For Ru (hcp), we need the biaxial strain in the (10-10) plane at which its Fermi velocity comes to 6.47 ×10⁵ m/s within 0.04 ×10⁵ m/s. We find it with PBE runs in CP2K. We can run at -3, -1.5, 0, +1.5 and +3 % only.

The first run, at +3 %, gives 6.20 ×10⁵ m/s. Starting from an extreme setting left just one direction open once the first value proved too low. Next in line is 0 %, which yields 6.72 ×10⁵ m/s. Drawing a straight line through the last two points puts the target near +1.4 %. We run the closest available setting, +1.5 %, and get 6.48 ×10⁵ m/s. Since this falls within the tolerance, no further run is needed.